This entry records a search among 11 point defects in crystals that contain tungsten for a change in volume per atom of 2.5 %, within 0.1 %. I run PBE+D3(BJ) in GPAW 26.7.0 for one candidate at a time. I list the distance to the site's neighbours of each candidate here, as known from earlier calculations.

| candidate | crystal structure | defect | mean distance to neighbours (Å) |
|---|---|---|---|
| WMo3S8 | P-6m2 | 8.33% Re | 2.392 |
| TaWS4 | P-6m2 | Sb-doped, cell of 24 atoms | 2.569 |
| WMo3TeSe7 | Cm | As-doped, cell of 24 atoms | 2.530 |
| W2TeS3 | P3m1 | As-doped, cell of 24 atoms | 2.550 |
| W4Se5S3 | P3m1 | Ta-doped, cell of 36 atoms | 2.555 |
| WTeSe | P3m1 | V-doped, cell of 36 atoms | 2.507 |
| NbWTe2Se2 | P3m1 | I-doped, cell of 36 atoms | 2.769 |
| WMoSe2S2 | P3m1 | Bi-doped, +1.5% biaxial strain in the (0001) plane, cell of 24 atoms | 2.863 |
| NbWSeS3 | Pmm2 | 16.7% P | 2.440 |
| WSnSe2S2 | P3m1 | Mo-doped, cell of 24 atoms | 2.523 |
| W2Se3S | Pmn2_1 | 8.33% Sb | 2.747 |

For point defects in crystals that contain tungsten, earlier results suggest that the change in volume per atom is mostly larger when the distance to the site's neighbours is larger. I pick the next candidate with this in mind.

The first run, on W2Se3S with 8.33% Sb, gives 0.8 %.

The result is too low. Next is Bi-doped WMoSe2S2, whose distance to the site's neighbours is larger at 2.863 Å, and it gives 2.5 %.

That matches the target of 2.5 %, so the search ends here after two runs.